Locating a chosen ionisation energy within films with (110) faces

Among 12 films with (110) faces, I searched for one whose ionisation energy equals 5.41 eV to within 0.10 eV, using r2SCAN calculations in VASP, one candidate at a time. The band gap of each candidate is known from earlier calculations and is listed below.

```json
[
  {"candidate": "SrCaOsH6(110)", "crystal structure": "F-43m", "film": "10.4 Å", "band gap (eV)": 2.31},
  {"candidate": "CdS(110)", "crystal structure": "zinc blende", "film": "10.3 Å", "band gap (eV)": 1.98},
  {"candidate": "Si2N2O(110)", "crystal structure": "Cmc2_1", "film": "14.2 Å", "band gap (eV)": 4.31},
  {"candidate": "ZnO(110)", "crystal structure": "rock salt", "film": "9.1 Å", "band gap (eV)": 0.45},
  {"candidate": "RbBr(110)", "crystal structure": "rock salt", "film": "9.9 Å", "band gap (eV)": 4.47},
  {"candidate": "InCuSe2(110)", "crystal structure": "I-42d", "film": "8.2 Å", "band gap (eV)": 0.90},
  {"candidate": "AlSb(110)", "crystal structure": "zinc blende", "film": "10.9 Å", "band gap (eV)": 0.82},
  {"candidate": "NaNO2(110)", "crystal structure": "Imm2", "film": "11.9 Å", "band gap (eV)": 2.79},
  {"candidate": "AgGaS2(110)", "crystal structure": "I-42d", "film": "12.0 Å", "band gap (eV)": 2.06},
  {"candidate": "K2SiF6(110)", "crystal structure": "Fm-3m", "film": "5.7 Å", "band gap (eV)": 7.94},
  {"candidate": "LaSO(110)", "crystal structure": "Cmce", "film": "10.9 Å", "band gap (eV)": 2.21},
  {"candidate": "BeS(110)", "crystal structure": "zinc blende", "film": "15.5 Å", "band gap (eV)": 3.29}
]
```

In earlier results for films with (110) faces, the ones whose band gap is larger mostly have an ionisation energy that is higher. This trend, which I apply only within films with (110) faces, guided the choice. Starting with BeS(110), I obtain 6.74 eV. Because this is too high, I picked AlSb(110) next, with a smaller band gap (0.82 eV). The calculation yields 5.08 eV. From a linear estimate based on the last two results, the target corresponds to a band gap near 1.31 eV. The closest remaining candidate is InCuSe2(110), with 0.90 eV. Its result is 5.16 eV. The value is below the target. Moving to a larger band gap, I calculated CdS(110), whose band gap is 1.98 eV, and found 6.21 eV. The closest value I obtained was 5.16 eV, for InCuSe2(110). Taken together with the rule used to guide the search, the results so far place the band gap of the wanted crystal between 0.90 eV and 1.98 eV. Because none of the remaining untried candidates lies in that window, the search ends here without a match.